# Screening crystals that contain hafnium by Debye temperature

We want a crystal among 12 crystals that contain hafnium whose Debye temperature is 504 K to within 10 K. Each candidate is calculated separately with PET-OMat-S in UPET.

The table lists the known mean atomic mass of every candidate.

| candidate | mean atomic mass (u) |
|---|---|
| HfCrN2 (P3m1) | 65 |
| HfNb4C2N3 (R3m) | 62 |
| Zr6HfVN8 (P2/m) | 56 |
| HfCdSeO2 (P4/mmm) | 80 |
| Hf2VCN2 (P3m1) | 75 |
| Zr2Hf2N3 (R3m) | 83 |
| HfTi2N3 (I4/mmm) | 53 |
| Hf2Si3Ge (C2) | 86 |
| Hf2TiVN4 (Cmmm) | 64 |
| HfCoPtSi2 (Cmme) | 98 |
| ZrHfRuN3 (P2_1/m) | 69 |
| HfNiIr2Si4 (Pm) | 92 |

The choice follows a trend from earlier results for crystals that contain hafnium: where the mean atomic mass is higher, the Debye temperature is mostly lower. The search starts with Hf2TiVN4, which yields 550 K. To bring the value down, the next choice has a higher mean atomic mass: ZrHfRuN3, with 69 u, giving 501 K. This crystal is the one that was looked for, so the search ends after two runs.